For FeGe (P6/mmm), we look for the biaxial strain in the (0001) plane at which the density comes to 7.07 g/cm³, within 0.02 g/cm³. Each run is a calculation with PET-OMat-S in UPET 0.3.1. Calculations are available only at the following settings: 0, +1, +2 and +3 %.

The first run, at 0 %, gives 7.40 g/cm³. The value so far is too high. Since stretching a crystal usually lowers its density, the next setting should lie on the side this indicates, so we try +2 %. It gives 7.18 g/cm³. If we draw a straight line through the last two results, it meets the target near +3.0 %. We run at +3 %, the closest setting available, and obtain 7.06 g/cm³. The search therefore ends after three runs, since the result is within the tolerance.

The following table gathers every run from this section, in the order in which it was performed.

```json
[
  {"strain (%)": 0, "density (g/cm³)": 7.40},
  {"strain (%)": 2, "density (g/cm³)": 7.18},
  {"strain (%)": 3, "density (g/cm³)": 7.06}
]
```